Selecting from crystals that contain sulfur by effective electron mass

The question is which of 8 crystals that contain sulfur reaches an effective electron mass of 0.227 mₑ, with a tolerance of 0.007 mₑ. Candidates are calculated individually with TASK in GPAW. Geometries come from a prior relaxation with PBE.

Earlier calculations provide the minimum direct gap of all candidates. They are collected in the table below.

| candidate | minimum direct gap (eV) |
|---|---|
| Cd6TeSe2S3 (P3m1) | 1.139 |
| MgCdS2 (R-3m) | 3.052 |
| ZnBeS2 (I-42d) | 4.421 |
| Be2TeS (P-4m2) | 2.739 |
| Zn2HgSeS2 (P3m1) | 0.683 |
| MgZnSeS (P3m1) | 3.302 |
| Zn2CdSeS2 (P3m1) | 1.954 |
| ZnHgS2 (P6_3mc) | 1.548 |

In earlier results for crystals that contain sulfur, the minimum direct gap and the effective electron mass mostly rise together: a larger minimum direct gap comes with a larger effective electron mass. This is used to select candidates.

The search starts with ZnHgS2, which gives 0.163 mₑ. To bring the value up, Be2TeS is calculated next, with a larger minimum direct gap of 2.739 eV. It yields 0.296 mₑ. Joining the two most recent results by a straight line indicates a minimum direct gap of about 2.121 eV. Among those left, Zn2CdSeS2 (1.954 eV) lies nearest and gives 0.223 mₑ. This crystal is the one that was looked for, and the search ends here.